Calculations with HSE06@PBE in GPAW, made one candidate at a time, are used to find which of 14 films with (100) faces reaches an ionisation energy of 6.507 eV, within 0.200 eV. Before any of these values were calculated, the structures were relaxed using LDA. For each candidate, the band gap has already been calculated. Those values are as follows.

\begin{tabular}{lrrr}
\hline
candidate & crystal structure & film & band gap (eV) \\
\hline
Al3As2P(100) & I-4m2 & 7.9 Å & 1.9 \\
Ga3AsP2(100) & I-4m2 & 7.7 Å & 1.7 \\
ZrO2(100) & Pca2\_1 & 10.4 Å & 5.5 \\
MgZnF4(100) & Cmmm & 9.7 Å & 6.9 \\
Li3AlGa2O6(100) & C2/m & 4.3 Å & 3.9 \\
Zn3Hg3Cl2F10(100) & – & 10 Å, Cl at the surface & 2.0 \\
SiGe4(100) & C2/m & 5.7 Å, H-capped & 2.4 \\
RbGaBrF3(100) & – & 7 Å, Br at the surface & 5.5 \\
TaAlO4(100) & I-4m2 & 7.6 Å & 5.1 \\
SnSiO4(100) & P-42\_1m & 4.4 Å & 4.6 \\
B3PN2(100) & Imm2 & 4.1 Å & 0.8 \\
SiPbO4(100) & Pmn2\_1 & 6.0 Å & 1.8 \\
B3SbAs2(100) & Imm2 & 6.9 Å & 1.2 \\
Cd2SeS(100) & Pmn2\_1 & 8.3 Å & 2.6 \\
\hline
\end{tabular}

For films with (100) faces, past results indicate that the band gap and the ionisation energy tend to rise together. A larger band gap therefore points to a higher ionisation energy, which informs the next choice.

We start with MgZnF4(100), which gives 10.637 eV.

Too high, so we turn to a smaller band gap, choosing Zn3Hg3Cl2F10(100) (2.0 eV), which gives 7.930 eV.

That is too high, so the next candidate should have a smaller band gap: B3PN2(100), with 0.8 eV. It gives 6.454 eV.

This crystal is the one the search set out to find.